## Search over strain along [001] under uniaxial stress for a target mean nearest-neighbour distance in AlCu3 (P4/mmm)

The aim here is to find the strain along [001] under uniaxial stress at which the mean nearest-neighbour distance of AlCu3 (P4/mmm) reaches 2.5862 Å within 0.0020 Å, using PET-OMat-S calculations in UPET. Runs are available at -4.5, -3, -1.5 and 0 % and at no other settings, which means the setting in question can only be one of these.

The search begins at 0 %, where the result is 2.5988 Å. It is known that stretching a crystal usually moves its atoms apart. With the current value too high, this pointed the search toward -1.5 %, and the run there gave 2.5869 Å. Since the value is within the tolerance, the search ends at this run, having used two runs in total.